The task: find the biaxial strain in the (0001) plane at which SiO2 (P6_222) has a strain normal to the plane of 2.40 %, within 0.20 %. We calculate with PBE in VASP 6.6.1. We treat the settings as a discrete list: -2, -1, +1 and +2 %. A run at any value outside this list is not possible.

We start with −1 % and obtain 1.18 %. The last value is too low, and a crystal that is stretched in a plane usually gets thinner across it. So we step to −2 %, where the calculation returns 2.33 %. The result matches 2.40 % within the tolerance, which ends the search.